**Which biaxial strain in the (0001) plane gives ZnSiN2 (R3m) the wanted band gap**

At which biaxial strain in the (0001) plane does the band gap of ZnSiN2 (R3m) reach 0.551 eV, within 0.010 eV? We answer this with PBE+D3(BJ) calculations in VASP. The search is limited to the settings -0.8, 0, +0.8 and +1.6 %.

Starting at +0.8 %, the calculation gives 0.623 eV.

Too high, and with only one run the right direction is unclear, so we probe +1.6 %, which returns 0.548 eV. The result matches the target of 0.551 eV within the tolerance, and the search stops after two runs.